The task is to find the pressure that gives ScAlBi2O6 (P4/mmm) a lattice parameter c of 7.623 Å. The result may differ from the target by 0.009 Å. Each run uses TPSS in VASP. The only settings that can be computed are 0, 4, 8 and 16 GPa.

The first setting tried is 16 GPa. The calculation gives 7.536 Å.

The last value was too low. It is known that pressure usually shortens the lattice parameters. We therefore try 4 GPa. With this setting the result is 7.670 Å.

A straight line through the last two runs reaches the target at about 8.2 GPa. The nearest available setting is 8 GPa. It gives 7.622 Å.

The result falls inside the tolerance. The search is complete.

The runs described above are summarized in the next table. Their order is the order in which they were made.

```json
[
  {"pressure (GPa)": 16, "c (Å)": 7.536},
  {"pressure (GPa)": 4, "c (Å)": 7.670},
  {"pressure (GPa)": 8, "c (Å)": 7.622}
]
```